This search goes through 11 phosphorus-doped crystals that contain sulfur one at a time, calculating the substitution energy with MACE-MPA-0 in MACE 0.3.16, until one reaches 0.4 eV within 0.1 eV.

Earlier calculations give the following values of distance to the site's neighbours for the candidates.

| candidate | crystal structure | defect | mean distance to neighbours (Å) |
|---|---|---|---|
| Cd2HgTeS2 | P3m1 | P-doped, cell of 24 atoms | 2.5151 |
| ZnCd4Se2S3 | R3m | P-doped, cell of 30 atoms | 2.5037 |
| Ga2Ag2Te3S | C2 | P-doped, cell of 32 atoms | 2.4223 |
| Ca2ZrHfS6 | R3 | P-doped, cell of 30 atoms | 2.7441 |
| Ti2CS | P6_3/mmc | P-doped, cell of 32 atoms | 2.3508 |
| CaS | zinc blende | P-doped, cell of 32 atoms | 2.7355 |
| Cd3Se2S | R3 | P-doped, cell of 24 atoms | 2.5198 |
| Pb4TeSe2S | Pmmm | P-doped, cell of 32 atoms | 2.9564 |
| In4SnS8 | R3m | P-doped, cell of 26 atoms | 2.5422 |
| BeCd5Se3S3 | P3m1 | P-doped, cell of 48 atoms | 2.4844 |
| CoS2 | Pa-3 | P-doped, cell of 24 atoms | 2.2407 |

Earlier results for phosphorus-doped crystals that contain sulfur show that those with a larger distance to the site's neighbours mostly have a higher substitution energy, which guides the choice here.

First up is P-doped ZnCd4Se2S3, which gives 1.3 eV. That is too high, so a crystal with a smaller distance to the site's neighbours is next: P-doped CoS2, whose distance to the site's neighbours is 2.2407 Å. It gives -0.5 eV. A straight line through the last two results puts the target at a distance to the site's neighbours of about 2.3722 Å. Of those left, P-doped Ti2CS (2.3508 Å) is nearest, and it gives 0.3 eV. This crystal is the one sought, and the search ends.